Question: at which pressure does the mean nearest-neighbour distance of HfTiSiGeO8 (I-4m2) reach 1.7355 Å, within 0.0020 Å? Answered by calculations with PBEsol in VASP. The admissible settings are 0, 5, 10 and 20 GPa, and no others.

Run 1 (0 GPa): 1.7752 Å. It is known that pressure usually brings the atoms closer together. With the value too high, the search moves to 10 GPa, which gives 1.7538 Å. Estimate (straight line, last two runs): 18.6 GPa. Available setting closest to it: 20 GPa, with 1.7360 Å. This is close enough to the target, and the search ends here after three runs.

Table of runs, in the order performed:

```
pressure (GPa)  mean nearest-neighbour distance (Å)
0                                            1.7752
10                                           1.7538
20                                           1.7360
```